The search described below seeks the share of Te replaced by Se at which ScTe (P6_3/mmc) has a density of 5.35 g/cm³, within 0.04 g/cm³, with every run done with r2SCAN in VASP 6.6.1. Runs are available at 0, 25, 62.5, 87.5 and 100 % and at no other settings, which means the setting in question can only be one of these.

At 62.5 %, the first value obtained is 5.26 g/cm³. Being too low, this value calls for a second run to settle the direction, made at 100 % and giving 5.03 g/cm³.

The change took the value further from the target, so the next setting, 25 %, lies on the other side. It gives 5.47 g/cm³. No available setting met the tolerance. The target 5.35 g/cm³ lies between the results for 25 % and 62.5 %, which are neighbours among the settings, but neither came close enough. The nearer of the two is 62.5 %, at 5.26 g/cm³, and a straight line between the two results reaches the target at about 46 %.